Among 11 crystals that contain lithium, we look for one with a formation energy of -1.3158 eV/atom within 0.0700 eV/atom. PBEsol calculations in VASP handle one candidate after the other.

Earlier calculations supply these values of the mean nearest-neighbour distance for the candidates:

| candidate | mean nearest-neighbour distance (Å) |
|---|---|
| Li5Hg (P-6m2) | 2.97 |
| Li7Mn4CoO12 (C2) | 1.94 |
| NaLiTa2S6 (Amm2) | 2.34 |
| LiAl2AuPd4 (R-3m) | 2.55 |
| Li4Sc2BiSbS8 (P-1) | 2.62 |
| Li2MoF6 (P4_2/mnm) | 1.97 |
| Li3TlTe2Se (P4/mmm) | 2.84 |
| LiIrF6 (R-3) | 1.91 |
| LiLaAu4Ge4 (P4mm) | 2.66 |
| LiGaPdCl6 (P-31c) | 2.40 |
| LiMnPO4 (I-4) | 1.68 |

The search draws on a trend from earlier results: crystals that contain lithium with a larger mean nearest-neighbour distance mostly have a higher formation energy.

1. For LiMnPO4, the first candidate, the calculation yields -2.1506 eV/atom.
2. That is too low, so the next candidate has a larger mean nearest-neighbour distance: Li7Mn4CoO12, at 1.94 Å. It gives -1.9177 eV/atom.
3. A linear estimate from the last two results places the target near a mean nearest-neighbour distance of 2.61 Å. The closest remaining candidate is Li4Sc2BiSbS8, at 2.62 Å, which yields -1.2713 eV/atom.

This crystal reaches the target of -1.3158 eV/atom within the tolerance, and the search stops.